The aim is to identify which of 13 crystals of four elements has a band gap of 2.631 eV within 0.200 eV. Candidates are calculated one after another with evGW0@r2SCAN in VASP. Prior to these calculations, all structures were relaxed with PBEsol.

The candidates are listed below together with their mean atomic mass, which is known beforehand.

```json
[
  {"candidate": "MgAlGaO4", "structure": "Imma", "mean atomic mass (u)": 26},
  {"candidate": "ZnAlGaO4", "structure": "Imma", "mean atomic mass (u)": 32},
  {"candidate": "Ca3ZrTi2O9", "structure": "P-3m1", "mean atomic mass (u)": 30},
  {"candidate": "NaGa2AgSe4", "structure": "I-4", "mean atomic mass (u)": 73},
  {"candidate": "Ca2Ti2S3O3", "structure": "Fmm2", "mean atomic mass (u)": 32},
  {"candidate": "Al2GaInN4", "structure": "P3m1", "mean atomic mass (u)": 37},
  {"candidate": "ZnHgSeS", "structure": "P3m1", "mean atomic mass (u)": 94},
  {"candidate": "ScAl2InN4", "structure": "P3m1", "mean atomic mass (u)": 34},
  {"candidate": "Cs2InAgCl6", "structure": "Fm-3m", "mean atomic mass (u)": 70},
  {"candidate": "Cs2AgSbCl6", "structure": "Fm-3m", "mean atomic mass (u)": 71},
  {"candidate": "Li8GeSnO8", "structure": "Amm2", "mean atomic mass (u)": 21},
  {"candidate": "Ba2NiPtO6", "structure": "P3m1", "mean atomic mass (u)": 62},
  {"candidate": "K3NaH4S4", "structure": "P1", "mean atomic mass (u)": 23}
]
```

For crystals of four elements, it is known from earlier results that a higher mean atomic mass is mostly accompanied by a smaller band gap. This trend is used to select the next candidate.

As the first candidate, Li8GeSnO8 is calculated, and its band gap comes out as 6.241 eV. The last result exceeds the target. A candidate with a higher mean atomic mass is therefore calculated: Cs2InAgCl6 (70 u), which yields 2.966 eV. From the last two results, a linear estimate points to a mean atomic mass of roughly 75 u. Among those left, NaGa2AgSe4 is closest with 73 u. It returns 2.341 eV. This result is below the target, so a crystal with a lower mean atomic mass is taken next: Cs2AgSbCl6, whose mean atomic mass is 71 u. It gives 2.623 eV. This crystal is therefore accepted as the one looked for, and the search is concluded.